Calculations with PBEsol, run in VASP 6.6.1, are used here to find the share of Sn replaced by Hf that brings the effective electron mass of SnO2 (rutile) to 0.73 mₑ within 0.03 mₑ. Not every setting is open to calculation. Runs can be carried out at 0, 25, 50, 75 and 100 % only.

To begin with, a calculation at 0 % yields 0.18 mₑ. With the first run at a limit of the range and its value too low, the remaining candidates all lie on one side. Trying 25 % next gives 0.26 mₑ.

That was a move in the right direction, only too short. A run further on, at 75 %, yields 0.50 mₑ. Closer, but not close enough. Pushing on to 100 % gives 0.72 mₑ. With that, the target of 0.73 mₑ is met within the tolerance after four runs.